Target cohesive energy: 3.24 eV/atom, within 0.04 eV/atom. Candidates: 12 crystals that contain sulfur. Calculated one by one, r2SCAN, VASP 6.6.1.

Each candidate already has a calculated volume per atom. The values are below.

```
candidate   structure  volume per atom (Å³)
MgCdSeS          Pmm2                 25.67
SnSeS      I2_12_12_1                 30.74
MgS         NiAs type                 17.58
SiS2           rutile                 17.75
SnS2            I-42d                 28.88
AgGaS2           P3m1                 18.84
In2TeS4          I4/m                 26.66
AlAgS2           P3m1                 18.29
ZnCdSeS          Pmm2                 23.95
Ga2S3            Imm2                 21.87
AlCuS2           R-3m                 18.45
CuBS2           I-42d                 14.05
```

We pick using a trend seen before in crystals that contain sulfur. Those with a larger volume per atom mostly have a lower cohesive energy. The trend is not assumed beyond crystals that contain sulfur. Run 1 is AgGaS2. Its cohesive energy comes out at 3.39 eV/atom. Too high. Next comes Ga2S3, whose volume per atom is larger at 21.87 Å³. Its result is 3.71 eV/atom. Ga2S3 moved away from the target, against the rule of thumb. So volume per atom is not all that counts. Search continues. Over target, so larger volume per atom next. Candidate In2TeS4, volume per atom 26.66 Å³. Result: 3.20 eV/atom. This is the crystal we were looking for. The search ends.